Our aim is to find the biaxial strain in the (001) plane at which TiWO5 (Pm) has a density of 6.134 g/cm³, within 0.020 g/cm³. To this end we carry out a series of PBEsol calculations in GPAW 26.7.0. Here the choice is limited: a run can be performed at -2, -1, 0, +1 and +2 %, and at no other setting.

The search opens with a run at 0 %, which gives 6.224 g/cm³. To correct a value that is too high, we use the fact that stretching a crystal usually lowers its density. It points to +2 % as the next setting, for which we find 6.058 g/cm³.

A linear estimate from the last two runs places the target near +1.1 %. The nearest setting we can use is +1 %, and there the calculation gives 6.141 g/cm³. That falls within the tolerance, so no further runs are needed, and the search is complete after three runs.